Task: find the thickness of a film with (010) faces at which the electron affinity of MgCd2Te2Se (Cm) reaches 3.275 eV, within 0.020 eV. Each trial is an r2SCAN calculation in VASP. For this exercise, the available settings are limited to 4.5, 6.7, 9 and 11.2 Å.

Starting at 6.7 Å, the result is 3.538 eV. At this point the result is too high, but one run cannot show the direction. A second run at 4.5 Å yields 3.268 eV. Since this is within the tolerance, no further runs are needed. In total the search took two runs.